## Which strain along [0001] under uniaxial stress gives AlB2AsP2 (P3m1) the wanted mean nearest-neighbour distance

The target is a mean nearest-neighbour distance of 2.0339 Å for AlB2AsP2 (P3m1), within 0.0020 Å, and the setting to find is the strain along [0001] under uniaxial stress. The runs used PBE in GPAW 26.7.0. The available settings for runs are -1.2, 0, +1.2 and +2.4 %, and no others.

The first setting is 0 %. The result is 2.0450 Å. The value so far is too high. Since stretching a crystal usually moves its atoms apart, the next run was -1.2 %, which gave 2.0351 Å. The result is within the tolerance. The search is finished after two runs.